We look for the biaxial strain in the (001) plane that brings the density of AuCl3 (P2_1/c) to 4.840 g/cm³, to within 0.008 g/cm³, with r2SCAN+D3(BJ) calculations run in VASP. Calculations are limited to the settings 0, +1, +2 and +3 %.

We start at 0 % and obtain 4.858 g/cm³. The current result is too high. Because stretching a crystal usually lowers its density, the step goes to +1 %. It gives 4.819 g/cm³. Between the neighbouring settings 0 % and +1 % the result passes 4.840 g/cm³, yet both miss the tolerance. The nearer is 0 % at 4.858 g/cm³, and interpolating between them gives roughly +0.5 %.